We seek the biaxial strain in the (0001) plane at which the density of ZnCdSeS (P3m1) reaches 5.242 g/cm³ within 0.010 g/cm³, using calculations with PBEsol in VASP 6.6.1. Computations were restricted to -3, -2, -1 and 0 %.

Starting at 0 %, the result is 5.101 g/cm³. The current value is too low, and stretching a crystal usually lowers its density. Accordingly, -1 % is tried next and yields 5.168 g/cm³. A linear estimate from the last two runs puts the target at about -2.1 %. The nearest setting available is -2 %, which gives 5.236 g/cm³. This is within tolerance of the target, and the search ends.